The aim was to find the biaxial strain in the (0001) plane at which the density of ScInO3 (R32) reached 5.49 g/cm³ within 0.01 g/cm³. This was determined from SevenNet-0 calculations in SevenNet. The grid of settings comprised -1, 0, +1 and +2 % only.

The search began at 0 %, where the value was 5.45 g/cm³. Because stretching a crystal usually lowers its density, and the result up to that point was too low, -1 % was chosen next. It gave 5.50 g/cm³. With this result inside the tolerance, the search ended.